Finding a crystal with a target minimum direct gap among crystals that contain barium

Which of 10 crystals that contain barium has a minimum direct gap of 1.408 eV, within 0.100 eV? We calculate the minimum direct gap for one candidate at a time, with PBE+D3 in CP2K. Here is the formation energy of each candidate, as found in earlier calculations.

```
candidate            formation energy (eV/atom)
Cs2BaPbI6 (P4/mmm)                      −1.6537
BaAg2Se2 (I4/mmm)                       −0.9029
Cs2BaPbBr6 (P4/mmm)                     −1.9236
BaF2 (fluorite)                         −3.9151
BaSn2PbO6 (I-42m)                       −1.7237
BaGeO3 (R32)                            −1.8206
Ba2BiSbO6 (R-3)                         −1.9880
BaLiBi (P-62m)                          −0.8427
Ba2O3 (I4_1md)                          −2.1302
Ba3Mg2CdB3O9F3 (R3)                     −2.7966
```

Earlier results for crystals that contain barium show that those with a higher formation energy mostly have a smaller minimum direct gap. We use this to guide the choice.

Candidate one is BaGeO3, and its minimum direct gap is 0.939 eV. This lies below the target. A crystal with a lower formation energy comes next, namely Ba2O3 (−2.1302 eV/atom), and the result is 3.015 eV. Draw a straight line through the last two results: it reaches the target at a formation energy of about −1.8905 eV/atom. Among those left, Cs2BaPbBr6 with −1.9236 eV/atom is nearest. Its result is 2.257 eV. Here the search finds nothing. Going by the results and by the rule that guided the search, the formation energy of the wanted crystal should lie between −1.9236 eV/atom and −1.8206 eV/atom. No untried candidate has a formation energy in that range. Of all results, the one for BaGeO3 came closest, at 0.939 eV.